# The density of TaNbP2 (Pmm2) as a function of strain along [010] under uniaxial stress: work so far

We want to find the strain along [010] under uniaxial stress at which the density of TaNbP2 (Pmm2) comes to 9.03 g/cm³, to within 0.01 g/cm³, using MACE-MPA-0 calculations in MACE 0.3.16. The calculations can be done at -2, -1, 0, +1 and +2 % and at no other settings.

Our first calculation was done at +2 %. It gives 8.92 g/cm³. Our current value was too low. Physics helps here: stretching a crystal usually lowers its density. That fixes the side of the next setting, 0 %, and the run there gave 8.99 g/cm³. A straight line through the last two runs reaches the target at about -1.1 %. The nearest setting available is -1 %, and it gives 9.03 g/cm³. That result falls inside the tolerance, and the search ends after three runs.